**Finding the biaxial strain in the (001) plane at which LuScTa2O8 (P2) has a desired density**

The aim was to find the biaxial strain in the (001) plane at which LuScTa2O8 (P2) attained a density of 8.51 g/cm³ within 0.01 g/cm³. Calculations were performed with PBEsol in VASP. Only the settings -2.25, -1.5, -0.75 and 0 % were available for the calculations.

The first run, at 0 %, gave 8.26 g/cm³. Because stretching a crystal usually lowers its density and the last result was too low, the search proceeded to -1.5 %. This run gave 8.42 g/cm³. A straight line through the last two runs reached the target at about -2.34 %. The nearest available setting, -2.25 %, gave 8.50 g/cm³. This value fell within the tolerance, so the search was concluded after three runs.

Each run reported above appears in the table below, listed in the order in which it was made.

| strain (%) | density (g/cm³) |
|---|---|
| 0 | 8.26 |
| -1.5 | 8.42 |
| -2.25 | 8.50 |